To find the pressure at which ScRu (CsCl type) has a density of 7.452 g/cm³ (within 0.020 g/cm³), calculations were run with TPSS using VASP. Within this data set, results can only be looked up at 0, 2, 4, 6 and 8 GPa.

Starting at 8 GPa, the calculation gives 7.818 g/cm³. The value so far is too high. Since pressure raises the density, the next run uses 4 GPa, which gives 7.644 g/cm³.

A straight line through the last two runs reaches the target at about -0.4 GPa. The nearest available setting is 0 GPa, which gives 7.456 g/cm³. Since this falls within the tolerance, the search is complete.